The task is to find the biaxial strain in the (0001) plane at which AlInAs2 (R3m) has a volume per atom of 26.263 Å³. A deviation of 0.030 Å³ is allowed. Each run is a calculation with MACE-MPA-0, done in MACE 0.3.16. Only the following settings can be computed: -0.5, 0, +0.5 and +1 %.

At +0.5 %, the first calculation gives 26.465 Å³. We have a value that is too high. It is known that stretching a crystal usually gives it more volume. This points to 0 % as the next setting. That run gives 26.283 Å³. That is within the tolerance, and no further run is needed.